### Finding the biaxial strain in the (0001) plane that gives LuAl2BiO6 (R3) the wanted density

The goal is a density of 8.092 g/cm³, within 0.030 g/cm³, for LuAl2BiO6 (R3). The setting to adjust is the biaxial strain in the (0001) plane, and each run uses SevenNet-0 in SevenNet 0.13.0. Runs can only be set up at the following settings: -2.4, -1.2, 0, +1.2 and +2.4 %.

At +2.4 %, the first run gives 7.960 g/cm³.

So far the result is too low, and it is known that stretching a crystal usually lowers its density. The search therefore continues with 0 % and obtains 8.229 g/cm³.

From a linear estimate based on the last two runs, the target lies near +1.2 %. The closest setting we can use is +1.2 %, giving 8.096 g/cm³.

Since this is within the tolerance, no further runs are needed. In total the search took three runs.